This section determines the share of Te replaced by S at which Bi2Te2Se (P2/m) attains a lattice parameter c of 9.807 Å, with a tolerance of 0.040 Å. All runs use optB88-vdW in SIESTA 5.4.2. Only the settings 0, 25, 50, 75 and 100 % can be computed.

Starting at 50 %, we obtain 10.014 Å. This is too high. One run does not show which way to go, so a second run follows at 25 %. It gives 10.171 Å. By a linear estimate, the target lies at about 83 %. The closest setting we can use is 75 %, which gives 9.826 Å. With this result the target is met within the tolerance. In total the search took three runs.